Solution: the pressure needed for a given band gap of ZrGeO3 (I4/m)

The task is to find the pressure at which ZrGeO3 (I4/m) has a band gap of 1.802 eV, to within 0.009 eV. The band gap is calculated with rev-vdW-DF2 in Quantum ESPRESSO. Only the settings 0, 0.5, 1 and 1.5 GPa are available for the runs, so the answer has to be one of these.

The search begins with a run at 0 GPa, which gives 1.986 eV. Next comes 0.5 GPa, which gives 1.914 eV. It is chosen because the first run, made at the extreme setting, gave a value that was too high, so only settings on the opposite side are left to try. A straight line through the last two runs reaches the target at about 1.28 GPa. The nearest available setting is 1.5 GPa, which gives 1.797 eV. This is within the tolerance of the target, so the search ends here.